**Copper-doped crystals that contain zinc: search for a prescribed substitution energy**

The aim is to identify which of 9 copper-doped crystals that contain zinc has a substitution energy of 0.37 eV, within 0.04 eV. The substitution energy is calculated for one candidate at a time, using PET-MAD-S 1.6 in UPET.

Earlier calculations provide the distance to the site's neighbours for every candidate, as summarised in the following table.

```json
[
  {"candidate": "ZnSnAsP", "crystal structure": "Pmm2", "defect": "Cu-doped, cell of 32 atoms", "mean distance to neighbours (Å)": 2.33},
  {"candidate": "Ti2ZnPd", "crystal structure": "P4mm", "defect": "Cu-doped, cell of 32 atoms", "mean distance to neighbours (Å)": 2.86},
  {"candidate": "Zn2CdSb2P4", "crystal structure": "P-42m", "defect": "Cu-doped, cell of 36 atoms", "mean distance to neighbours (Å)": 2.55},
  {"candidate": "ZnCd3S4", "crystal structure": "P-43m", "defect": "Cu-doped, cell of 32 atoms", "mean distance to neighbours (Å)": 2.32},
  {"candidate": "LiZn3", "crystal structure": "P6_3/mmc", "defect": "Cu-doped, cell of 24 atoms", "mean distance to neighbours (Å)": 2.67},
  {"candidate": "ZnCdTeSe", "crystal structure": "Cm", "defect": "Cu-doped, cell of 24 atoms", "mean distance to neighbours (Å)": 2.53},
  {"candidate": "Zn4Cd2SeS5", "crystal structure": "P3m1", "defect": "Cu-doped, cell of 36 atoms", "mean distance to neighbours (Å)": 2.34},
  {"candidate": "ZnHgSeS", "crystal structure": "Pmm2", "defect": "Cu-doped, cell of 32 atoms", "mean distance to neighbours (Å)": 2.37},
  {"candidate": "Li2ZnGe", "crystal structure": "F-43m", "defect": "Cu-doped, cell of 32 atoms", "mean distance to neighbours (Å)": 2.57}
]
```

Among copper-doped crystals that contain zinc, a larger distance to the site's neighbours has mostly been found together with a lower substitution energy in earlier results, and the search is directed accordingly. The first calculation is carried out for Cu-doped Zn2CdSb2P4 and yields a substitution energy of 0.76 eV. The target has been exceeded, which calls for a larger distance to the site's neighbours. The next candidate is Cu-doped LiZn3, with 2.67 Å, and the result is 0.37 eV. This crystal is therefore the one sought, and the search ends after two runs.